Finding the biaxial strain in the (001) plane that gives Cu2SiS3 (Cmc2_1) the required band gap

This search finds the biaxial strain in the (001) plane that brings the band gap of Cu2SiS3 (Cmc2_1) to 1.94 eV, with a tolerance of 0.01 eV. All runs were done with mTASK in VASP. The structures used here were first relaxed with HSE06. The tabulated values were then calculated on those fixed structures. Keep in mind that the calculations are available at -3, -2, -1 and 0 % and at no other settings.

At 0 %, the result is 2.15 eV. Starting from an extreme setting, the first result was too high. Settings on that side are exhausted by definition, so we move inward to -2 %. The result there is 2.03 eV.

From a linear estimate through the last two points, the target should be reached at roughly -3.5 %. Running at the nearest setting, -3 %, gives 1.94 eV. This falls inside the tolerance, so no further runs are needed. In total the search took three runs.

The table below lists all runs described above, in the order in which they were made.

```json
[
  {"strain (%)": 0, "band gap (eV)": 2.15},
  {"strain (%)": -2, "band gap (eV)": 2.03},
  {"strain (%)": -3, "band gap (eV)": 1.94}
]
```